Search over biaxial strain in the (0001) plane for a set density of Si3Ge4Sn (R3m)

Search for the biaxial strain in the (0001) plane that brings the density of Si3Ge4Sn (R3m) to 4.27 g/cm³, within 0.01 g/cm³, using GFN1-xTB calculations in tblite. Calculations are limited to the settings -2.25, -1.5, -0.75 and 0 %.

First run at -1.5 %: 4.31 g/cm³. The result is too high, and stretching a crystal usually lowers its density. Moved to -0.75 % accordingly, which gives 4.27 g/cm³. Inside the tolerance, so search finished. Total: two runs.